The search varies the share of K replaced by Cs until the mean nearest-neighbour distance of KBr (rock salt) matches 3.39 Å within 0.02 Å, using PBEsol in VASP. Only the settings 0, 25, 50, 75 and 100 % are available for this search.

The search begins at 50 %, which yields 3.47 Å. This is above the target. One run does not show which way to move, so a second run follows at 100 %. It gives 3.60 Å. A straight line through the two latest results meets the target near 19 %. The closest available setting is 25 %, which gives 3.39 Å. This lies within the tolerance, so the search stops here.